The search covers 9 crystals that contain silver. Sought: a band gap of 2.60 eV within 0.10 eV, calculated with TASK in VASP, one candidate per run. The crystal structures were relaxed beforehand with r2SCAN.

Known in advance for all candidates: the mean atomic mass.

| candidate | mean atomic mass (u) |
|---|---|
| AgC2N3 (Cmcm) | 29.0 |
| Ag2HgSnTe2S2 (Fmm2) | 106.8 |
| ZnAgF3 (cubic perovskite) | 46.0 |
| CdAg2SnSe2S2 (Ama2) | 83.6 |
| MgAg3 (P6_3/mmc) | 87.0 |
| AlGa2Ag3O6 (C2/m) | 48.8 |
| Ag3Au (P6_3/mmc) | 130.1 |
| Cu7Ag (P-6m2) | 69.1 |
| Ag3Pt (P6_3/mmc) | 129.7 |

Among crystals that contain silver, those with a higher mean atomic mass have mostly had a smaller band gap in earlier results. The choice follows this trend.

First candidate: AgC2N3, with a band gap of 4.12 eV.

The result is too high. The next candidate is Cu7Ag, with a higher mean atomic mass of 69.1 u. It gives 0.00 eV.

Straight-line estimate: mean atomic mass 43.8 u. Next: ZnAgF3, at 46.0 u. Result 3.30 eV.

A linear estimate through the last two points gives a mean atomic mass of about 50.9 u. Candidate AlGa2Ag3O6 (48.8 u) is nearest and gives 1.95 eV.

No crystal found. The results and the search rule place the mean atomic mass of the wanted crystal between 46.0 u and 48.8 u. None of the remaining untried candidates lies in that interval. Nearest value: 1.95 eV, for AlGa2Ag3O6.